Goal: a Young's modulus of 144.34 GPa, within 9.00 GPa, among 11 crystals that contain gallium. Candidates are run singly with SevenNet-l3i5 in SevenNet. The candidates and their volumes per atom, from earlier calculations:

| candidate | structure | volume per atom (Å³) |
|---|---|---|
| AlGa2In5Sb5P3 | Pm | 30.13 |
| MgGa2Se2S2 | C2 | 24.59 |
| Al2Ga3InN6 | P31m | 11.94 |
| GaBAsN | P3m1 | 13.09 |
| Al3GaO6 | R3 | 9.06 |
| LuGaO3 | P6_3cm | 12.05 |
| GaBiO4 | P3_121 | 17.12 |
| Al2Ga2InSbAs4 | Cm | 26.16 |
| Al3Ga3AsP5 | Cm | 21.19 |
| Ti2GaSi | Pmc2_1 | 15.86 |
| YSc4GaN6 | P2/m | 11.84 |

Among crystals that contain gallium, a larger volume per atom has mostly gone with a lower Young's modulus in earlier results. The search uses this to choose candidates. Starting with Al2Ga2InSbAs4, the calculated Young's modulus is 68.36 GPa. Al3Ga3AsP5 follows, chosen for its smaller volume per atom of 21.19 Å³. Result: 100.31 GPa. Estimating linearly, the target corresponds to a volume per atom of about 14.34 Å³. GaBAsN, at 13.09 Å³, is run next and gives 101.35 GPa. The value is too low. Al3GaO6, whose volume per atom is smaller at 9.06 Å³, gives 308.81 GPa. From a straight line through the last two points, the target lies at a volume per atom of roughly 12.25 Å³. LuGaO3, with 12.05 Å³, comes closest and gives 204.84 GPa. The search rule, applied to the data collected, narrows the required volume per atom to between 12.05 Å³ and 13.09 Å³. None of the candidates still untested lies inside these limits. GaBAsN came closest, with 101.35 GPa. The search is therefore stopped without a crystal that meets the target of 144.34 GPa.